# Search over biaxial strain in the (001) plane for the target volume per atom of Mn5Pt2Re (P4/mmm)

At which biaxial strain in the (001) plane does the volume per atom of Mn5Pt2Re (P4/mmm) reach 13.7 Å³, within 0.1 Å³? We answer this with PBE calculations in VASP. Our setup supports runs at -3, -1.5, 0, +1.5 and +3 % only.

We start at 0 % and obtain 13.1 Å³. The value so far is too low. Since stretching a crystal usually gives it more volume, the search moves to +1.5 %, which gives 13.4 Å³. A straight line through the last two runs reaches the target at about +3.0 %. The nearest available setting is +3 %, which gives 13.7 Å³. With the result inside the tolerance around the target of 13.7 Å³, the search finishes after three runs.